**GaInSe2 (P4/mmm): biaxial strain in the (001) plane required for a specified maximum zone-centre phonon frequency without LO shift**

Target: a maximum zone-centre phonon frequency without LO shift of 165.50 cm⁻¹ for GaInSe2 (P4/mmm), within 2.00 cm⁻¹. Setting varied: biaxial strain in the (001) plane. Each run is calculated with PET-OMAD-S in UPET. Runs are available only at the following settings: 0, +1.5, +3 and +4.5 %.

At 0 %, the first run yields 155.02 cm⁻¹. Only settings on one side of the first run remain, since that run sat at the end of the range and fell below the target. Running +1.5 % gives 166.18 cm⁻¹.

The result matches the target 165.50 cm⁻¹ within the tolerance, so no further runs are needed. An interpolation between the runs puts the exact target of 165.50 cm⁻¹ near +1.41 %.